**A hunt through crystals that contain calcium for a given elastic constant C12**

The task: find, among 12 crystals that contain calcium, a crystal whose elastic constant C12 comes within 2.0 GPa of 54.5 GPa. The unnamed code computes one candidate after the other with PBEsol. Each candidate's mean nearest-neighbour distance comes from earlier calculations and appears in the table below.

```
candidate	mean nearest-neighbour distance (Å)
CaTi2SnO6 (P4/mmm)	2.0849
SrCaSn2O6 (P4/mmm)	2.1815
CaHgSO (P6_3mc)	2.2934
Ca3Ag3SbP2 (P-62m)	2.7852
Ca3Ag3SbAs2 (P-62m)	2.8414
Sr4CaO5 (I4/m)	2.4750
CaMg2As2 (P-3m1)	2.7197
Ca2Ge (antifluorite)	3.0806
CaCd2 (P6_3/mmc)	3.0643
BaCa3Sb2O (I4mm)	2.7477
Ca6SnBiN2 (Fm-3m)	2.6203
CaCoNiGe2 (I-4m2)	2.4779
```

Earlier data on crystals that contain calcium suggest that the mean nearest-neighbour distance and the elastic constant C12 move apart: a larger mean nearest-neighbour distance mostly comes with a lower elastic constant C12. The choice of candidates follows this. The search starts with Ca3Ag3SbAs2. Its elastic constant C12 is 35.6 GPa. The result falls short. The next candidate, CaMg2As2, has a smaller mean nearest-neighbour distance of 2.7197 Å and yields 35.3 GPa. CaMg2As2 goes the wrong way, which shows that the mean nearest-neighbour distance alone does not decide the outcome. We carry on. To raise the value, we try CaCoNiGe2, with a mean nearest-neighbour distance of 2.4779 Å, which is smaller. It returns 46.8 GPa. A straight line through the last two results puts the target at a mean nearest-neighbour distance of about 2.3160 Å. Of the remaining candidates, CaHgSO comes nearest with 2.2934 Å, and it gives 55.8 GPa. That matches the target of 54.5 GPa, and the search ends after four runs.